We search 11 sulfur-doped crystals for a change in volume per atom of 5.28 %, allowing 0.30 %. The change in volume per atom of each candidate is computed separately with r2SCAN in VASP 6.6.1.

The table lists the distance to the site's neighbours for each candidate, taken from earlier calculations.

| candidate | crystal structure | defect | mean distance to neighbours (Å) |
|---|---|---|---|
| InAs | rock salt | S-doped, cell of 32 atoms | 2.832 |
| InCl | Cmcm | S-doped, cell of 24 atoms | 2.820 |
| Y3Sc2Al2N7 | R3m | S-doped, cell of 42 atoms | 2.502 |
| Hf2TiCN2 | P3m1 | S-doped, cell of 24 atoms | 2.411 |
| LaBr3 | P6_3/m | S-doped, cell of 24 atoms | 2.998 |
| Hg3Te2Se | I-4m2 | S-doped, cell of 30 atoms | 2.619 |
| K3BaSe2Cl | P4/mmm | S-doped, cell of 28 atoms | 3.122 |
| Tl5Te3 | I4/mcm | S-doped, cell of 32 atoms | 3.470 |
| Rb2Te | antifluorite | S-doped, cell of 24 atoms | 3.501 |
| Al2GaF9 | Cmmm | S-doped, cell of 24 atoms | 2.207 |
| AlBN2 | Pm | S-doped, cell of 32 atoms | 1.962 |

Candidates are chosen using a trend seen in earlier results for sulfur-doped crystals. Those with a larger distance to the site's neighbours mostly show a smaller change in volume per atom. First, S-doped AlBN2: the result is 5.85 %. The result exceeds the target. We move to a larger distance to the site's neighbours and take S-doped Al2GaF9 (2.207 Å), which yields 5.12 %. The result is close enough to 5.28 %, and this crystal completes the search.